**Searching crystals that contain gallium for a set band gap**

Of 12 crystals that contain gallium, we looked for one with a band gap of 0.865 eV to within 0.090 eV, calculating the band gap with LAK in VASP 6.6.1 for one candidate at a time.

Earlier calculations had given the formation energy for every candidate, as listed below.

```
candidate          formation energy (eV/atom)
Ga2O3 (R3m)                            -2.118
AlGa (CsCl type)                        0.208
Al2GaB3Sb6 (P3m1)                       0.248
ZnGa2SnN4 (Pm)                         -0.378
GaBAs2 (R3m)                           -0.046
AlGa3Ir4 (Im-3m)                       -0.602
GaIn2AsP2 (P3m1)                       -0.443
Ga3In2As5 (Imm2)                       -0.456
GaP (zinc blende)                      -0.582
Ga2AsP (R3m)                           -0.522
AlGa3Sb4 (Cm)                          -0.268
GaIn4BN6 (P3)                          -0.212
```

For crystals that contain gallium, a higher formation energy had mostly come with a smaller band gap in earlier results, so the search followed that trend.

The first candidate was Al2GaB3Sb6, with a band gap of 0.000 eV.

The result was below the target, so ZnGa2SnN4 came next, at a lower formation energy of -0.378 eV/atom. It gave 0.823 eV.

That matched the target of 0.865 eV, so the search stopped after two runs.